The task is to determine the biaxial strain in the (001) plane at which the density of ZnCdTe2 (Pmn2_1) reaches 5.51 g/cm³, within 0.01 g/cm³. This is addressed by calculations with r2SCAN in VASP 6.6.1. Calculations are available only at the following settings: -1, 0, +1 and +2 %.

An initial run is made at 0 % and gives 5.66 g/cm³. At this stage the result is too high. It is known that stretching a crystal usually lowers its density. The search therefore moves to +1 %, where the value is 5.58 g/cm³. A linear estimate from the last two runs places the target near +1.9 %. The run is therefore made at +2 %, the closest available setting, and gives 5.51 g/cm³. The result agrees with the target of 5.51 g/cm³ within the tolerance, so no further runs are needed.